**Finding the pressure that gives Al (fcc) a wanted shortest interatomic distance**

Our aim is to tune the pressure until the shortest interatomic distance of Al (fcc) equals 2.866 Å within 0.005 Å, with every step computed using PBEsol in the unnamed code. A run is possible at each of -2, -1, 0, 1.8, 4.2, 9, 18, 30, 45 and 60 GPa, and these are the only settings we can use.

A first calculation at 0 GPa returns 2.839 Å. The result up to this point is too low. It is known that pressure usually brings the atoms closer together, so the setting has to be shifted accordingly, and with -2 GPa the calculation gives 2.863 Å. The result is close enough to the target value of 2.866 Å to fall within the tolerance, and the search is complete after two runs.